# Finding a match for a given band gap in crystals that contain barium

This memo tracks a search over 12 crystals that contain barium. Target band gap: 6.9 eV, within 0.2 eV. Runs use HSE06@PBE in GPAW, one crystal at a time. Before these calculations, the structures were relaxed with PBEsol. The mean atomic mass of each candidate is already known:

```
candidate               mean atomic mass (u)
BaSr4Ta2Nb2O15 (P3m1)                     53
Ba2MgTeO6 (Fm-3m)                         52
BaGaBCl2O3 (P6_3/m)                       42
Ba2AgSb (Heusler)                        126
BaI2 (P-62m)                             130
Ba3TeO2 (I4/mmm)                          95
BaAl2Si2O8 (P-3)                          29
BaHg2Si2S7 (Pc)                           68
Ba2SO (P4/mmm)                            81
Ba4Zr2SnPbO12 (I4/mmm)                    62
Ba3Nb4Pb3S16 (C2/m)                       74
Ba8ZrHfO12 (R-3)                          71
```

Guide for the choice: among crystals that contain barium, a higher mean atomic mass has mostly come with a smaller band gap in earlier results.

The first run is on Ba3TeO2. It gives 2.1 eV.

Too low. We choose BaAl2Si2O8, with a lower mean atomic mass of 29 u. It gives 6.8 eV.

This crystal fits the target 6.9 eV. The search ends here, after two runs.